**Adjusting the strain along [100] under uniaxial stress to set the mean nearest-neighbour distance of V2CoSe4 (C2/m)**

Calculations at the PET-OMAD-S level in UPET were used to locate the strain along [100] under uniaxial stress at which V2CoSe4 (C2/m) attains a mean nearest-neighbour distance of 2.3988 Å, to within 0.0006 Å. Runs can be carried out only at -1, 0, +1 and +2 %, with no intermediate settings.

A first calculation at 0 % gives a value of 2.3917 Å. With the current value too low, the choice of the next setting follows from the fact that stretching a crystal usually moves its atoms apart. Accordingly, +1 % is calculated next and yields 2.3954 Å. According to a linear estimate from the last two runs, the target is reached at about +1.9 %. At +2 %, the closest available setting, we find 2.3992 Å. With this result inside the tolerance, the search stops, having taken three runs in total.